Using PBE in Quantum ESPRESSO, we search for the pressure at which the lattice parameter c of CsYTi2O6 (P4/mmm) equals 7.694 Å within 0.006 Å. In this exercise, calculations are limited to 0, 2.5, 5, 7.5 and 10 GPa.

We start at 0 GPa and get 7.808 Å. At this point the result is too high, and pressure usually shortens the lattice parameters. The search therefore continues with 2.5 GPa, which yields 7.777 Å. Fitting a straight line through the last two runs gives about 9.2 GPa for the target. The next run is therefore at 10 GPa, the nearest available setting, and gives 7.696 Å. That meets the target of 7.694 Å within the tolerance, and the search ends.